We look for the biaxial strain in the (100) plane at which the minimum direct gap of FeSeS (Pmn2_1) reaches 1.17 eV, within 0.02 eV, and answer this with PBEsol calculations in GPAW 26.7.0. We restrict the search to -2.4, -1.2, 0, +1.2 and +2.4 %, since the setup allows runs at these settings only.

We begin with a run at 0 %, which gives 1.03 eV. This is too low, and one run does not show which way to go, so we make a second run at +1.2 %. It gives 0.93 eV. A linear estimate from the last two runs puts the target near -1.7 %. We run the nearest available setting, -1.2 %, and get 1.09 eV. The last two runs define a straight line that meets the target at roughly -2.4 %. We take -2.4 %, the nearest available setting, and obtain 1.16 eV. This is within the tolerance, so the search ends.